**Searching crystals that contain sulfur for a chosen density**

Among 16 crystals that contain sulfur, one with a density of 2.9 g/cm³, within 0.2 g/cm³, is wanted. The calculations are done with revPBE+D4 in VASP, candidate by candidate. Here are the candidates with their mean atomic mass, which is known in advance.

<table>
<tr><th>candidate</th><th>structure</th><th>mean atomic mass (u)</th></tr>
<tr><td>TaS2</td><td>CdI2 type</td><td>81.7</td></tr>
<tr><td>Li2FeS2</td><td>P-3m1</td><td>26.8</td></tr>
<tr><td>PtS2</td><td>CdI2 type</td><td>86.4</td></tr>
<tr><td>CdS</td><td>rock salt</td><td>72.2</td></tr>
<tr><td>CdS</td><td>zinc blende</td><td>72.2</td></tr>
<tr><td>PbS</td><td>CsCl type</td><td>119.6</td></tr>
<tr><td>BeS</td><td>zinc blende</td><td>20.5</td></tr>
<tr><td>PbS</td><td>Cmcm</td><td>119.6</td></tr>
<tr><td>MoS2</td><td>R3m</td><td>53.4</td></tr>
<tr><td>ZnS</td><td>P6_3mc</td><td>48.7</td></tr>
<tr><td>MoS2</td><td>P6_3/mmc</td><td>53.4</td></tr>
<tr><td>WS</td><td>CsCl type</td><td>108.0</td></tr>
<tr><td>BaS</td><td>rock salt</td><td>84.7</td></tr>
<tr><td>K2S</td><td>antifluorite</td><td>36.8</td></tr>
<tr><td>WS2</td><td>P6_3/mmc</td><td>82.7</td></tr>
<tr><td>ZnS</td><td>wurtzite</td><td>48.7</td></tr>
</table>

For crystals that contain sulfur, a higher mean atomic mass has mostly gone together with a higher density in earlier results, and this helps us decide which candidate to try. We begin with PtS2. Its density comes out as 8.7 g/cm³. That is too high. Moving to a lower mean atomic mass, we take Li2FeS2, whose mean atomic mass is 26.8 u. Its result is 3.0 g/cm³. That is close enough to 2.9 g/cm³, and the search among the crystals is complete.